The question here is at which biaxial strain in the (001) plane the basal-plane Drude plasma energy of TiAl (P4/mmm) comes within 0.020 eV of 5.012 eV. I answered it with PBEsol calculations in the unnamed plane-wave code. I can only run the calculation at the following settings: -1.5, 0, +1.5 and +3 %.

My first run was at +3 %, and the result is 4.949 eV. The first run was at an extreme setting and gave a value that was too low. Only settings on one side of it remain, so I continued with 0 %, which gives 5.103 eV. A straight line through the two latest runs points to about +1.8 %. The nearest available setting is +1.5 %, where I obtained 5.000 eV. I accepted this value, since it lies within the tolerance, and made no further runs.